## Finding the pressure that gives PbS (rock salt) the mean nearest-neighbour distance I want

The question is at which pressure the mean nearest-neighbour distance of PbS (rock salt) reaches 2.9347 Å, within 0.0030 Å, and PBEsol calculations in Quantum ESPRESSO are used to find it. Runs are only possible at 0, 1, 2, 3 and 4 GPa, so the answer has to come from one of those settings.

The first run, at 0 GPa, gives 2.9489 Å. The value so far is too high, and since pressure usually brings the atoms closer together, the next setting to try is 1 GPa, which gives 2.9336 Å. That is within the tolerance of the target, so the search stops here. Between the runs, an interpolation puts the exact value of 2.9347 Å at roughly 0.93 GPa.